Finding the pressure that gives BaSe (rock salt) a chosen mean nearest-neighbour distance

We look for the pressure that brings the mean nearest-neighbour distance of BaSe (rock salt) to 3.300 Å within 0.002 Å, using PET-MAD-S 1.6+D3(BJ) in UPET 0.3.1. The set of possible settings consists of 0, 0.5, 1 and 1.5 GPa and nothing in between.

We begin with 1.5 GPa. The result is 3.263 Å. We know that pressure usually brings the atoms closer together. With the current value too low, this points to 0.5 GPa, which yields 3.288 Å. The last two runs, joined by a straight line, reach the target near 0.02 GPa. The run at 0 GPa, the nearest setting, returns 3.301 Å. The result meets the target 3.300 Å within the tolerance, and we stop here after three runs.